We want the biaxial strain in its plane at which Ge2SeS (single layer) has a maximum zone-centre phonon frequency without LO shift of 310.64 cm⁻¹, to within 0.50 cm⁻¹. The runs below use WC in SIESTA 5.4.2. Keep in mind that the calculations are available at 0, +1, +2 and +4 % and at no other settings.

Run 1 is at 0 % and yields 307.40 cm⁻¹. Starting from an extreme setting, the first result was too low. Settings on that side are exhausted by definition, so we move inward to +2 %. The result there is 312.98 cm⁻¹. Fitting a straight line to the last two runs gives about +1.2 %. The nearest available setting, +1 %, yields 310.67 cm⁻¹. That meets the target within the tolerance, which ends the search after three runs.

The runs described above are listed here in the order in which they were carried out.

| strain (%) | max. phonon at Γ, no LO shift (cm⁻¹) |
|---|---|
| 0 | 307.40 |
| 2 | 312.98 |
| 1 | 310.67 |